Search of crystals that contain iron for a given Debye temperature

Among 14 crystals that contain iron, one with a Debye temperature of 449.2 K, within 9.0 K, is sought. Candidates are calculated one at a time with PET-OMat-S in UPET. The mean nearest-neighbour distance of each candidate is known from earlier calculations:

| candidate | mean nearest-neighbour distance (Å) |
|---|---|
| Fe3CoPd3 (Cm) | 2.570 |
| Fe3Co4Pd (Pm) | 2.438 |
| FeNiTe2 (P-3m1) | 2.603 |
| MnFeCo2 (P4/mmm) | 2.478 |
| FeCo2Ni3 (C2/m) | 2.458 |
| FeCoNi2 (Cmmm) | 2.473 |
| In12FeOs3 (Amm2) | 2.675 |
| ThFe2 (cubic Laves) | 2.756 |
| FeCo2Si (Heusler) | 2.433 |
| Fe3B (Cmcm) | 2.102 |
| FeNiIr2 (P-6m2) | 2.559 |
| Al3FeNi4 (Cmmm) | 2.479 |
| Fe2CoAg (Pmmm) | 2.481 |
| Y4MnFe3Si4 (P-4m2) | 2.547 |

For crystals that contain iron, earlier results link a larger mean nearest-neighbour distance mostly to a lower Debye temperature. The search uses this to choose candidates.

Fe3Co4Pd comes first and gives 386.7 K.

Since the value is too low, the search moves to a smaller mean nearest-neighbour distance: FeCo2Si (2.433 Å), giving 443.2 K.

The result is within the tolerance, and this crystal is the one sought.